## The density of TlBi (CsCl type) as a function of pressure

For TlBi (CsCl type), we need the pressure at which its density comes to 12.06 g/cm³ within 0.02 g/cm³. We find it with PET-OMAD-S runs in UPET 0.3.1. The available settings are 0, 0.5, 1 and 1.5 GPa, and runs are limited to these.

At 0 GPa, the first result is 11.67 g/cm³. It is known that pressure raises the density. As the current value is too low, the search moves to 1 GPa and obtains 11.94 g/cm³. The linear estimate from the last two runs is about 1.44 GPa. At 1.5 GPa, the nearest setting available, the result is 12.06 g/cm³. The target of 12.06 g/cm³ is thus met within the tolerance after three runs.